### Screening crystals of space group P-1 for a target transverse speed of sound

Target: a transverse speed of sound of 1.755 km/s, within 0.100 km/s, among 13 crystals of space group P-1. Each candidate is calculated in turn using SevenNet-0 in SevenNet 0.13.0. The table sets out the volume per atom of every candidate, as known from earlier calculations.

```
candidate      volume per atom (Å³)
HfTiTaRuO8                     11.7
Ta4S5O5                        23.5
Sr5Sb2PO12                     13.8
NbMo3                          16.5
Y4TiNi3O12                     11.3
Mg4Zn2CoNiF16                  11.7
SrCaMg2O8                      11.8
Si2GeSnO8                       9.5
VCrB2                           8.7
SrGe2O5                        12.5
YSc6GaN8                       11.8
Na2CuW2O8                      12.9
VBi2SbO8                       13.4
```

Earlier results for crystals of space group P-1 show that those with a larger volume per atom mostly have a lower transverse speed of sound, which guides the choice.

A first calculation, for Sr5Sb2PO12, gives 3.039 km/s. Too high, so the search moves to a larger volume per atom and takes NbMo3, with 16.5 Å³. The result is 2.029 km/s. That is too high. The next candidate has a larger volume per atom: Ta4S5O5 (23.5 Å³), which gives 1.729 km/s. The search ends with this crystal, which meets the target after three runs.